We ask at which biaxial strain in the (100) plane the density of Ti3TaSi4 (Pmmm) reaches 5.99 g/cm³, within 0.01 g/cm³. PBE calculations in VASP 6.6.1 answer this. Calculations are available only at -0.5, 0, +0.5 and +1 %.

Run one uses 0 % and gives 6.06 g/cm³. The value so far is too high. Since stretching a crystal usually lowers its density, the next run uses +1 %. It gives 5.99 g/cm³. This value is close enough to 5.99 g/cm³. The search is complete after two runs.